### A search among crystals that contain strontium for a given effective hole mass

Calculations with r2SCAN in VASP 6.6.1 are made one candidate at a time to find which of 10 crystals that contain strontium has an effective hole mass of 1.6 mₑ, within 0.1 mₑ. Prior to these calculations, the structures were relaxed with PBE. The table lists the band gap of the candidates, as obtained in earlier calculations.

```
candidate            band gap (eV)
Sr2CaHf2O7 (I4mm)             4.14
Sr2SO (R-3m)                  2.87
BaSr2P2O8 (R-3m)              6.06
BaSrO2 (P4/mmm)               2.64
SrCaWMoO8 (I-4)               4.07
SrLuGaO4 (I4mm)               4.18
Rb2BaSrBr6 (P2_1/c)           5.04
SrSi2PbO6 (P4/mmm)            2.47
SrHfAl2O6 (P4/mmm)            2.50
BaSr3O4 (Pm-3m)               2.93
```

In earlier results for crystals that contain strontium, the effective hole mass is mostly larger when the band gap is larger. This relation is used to select the next candidate.

For BaSr2P2O8, the first candidate, the effective hole mass comes out as 2.1 mₑ.

The value lies above the target, so SrLuGaO4, whose band gap is smaller at 4.18 eV, is calculated next. It gives 1.5 mₑ.

The search ends here, since this crystal meets the target within the tolerance.